Searching over the biaxial strain in the (001) plane for a wanted volume per atom in SrZrFe2O6 (Imm2)

The aim is to find the biaxial strain in the (001) plane at which SrZrFe2O6 (Imm2) has a volume per atom of 10.69 Å³, to within 0.01 Å³. The runs use PBEsol in VASP. Only a fixed set of settings can be run here: -0.5, 0, +0.5 and +1 %.

The first run, at +0.5 %, gives 10.82 Å³.

We are too high at the moment. Since stretching a crystal usually gives it more volume, -0.5 % is the sensible next step. It comes out at 10.69 Å³.

Close enough to the target of 10.69 Å³. The search ends after two runs.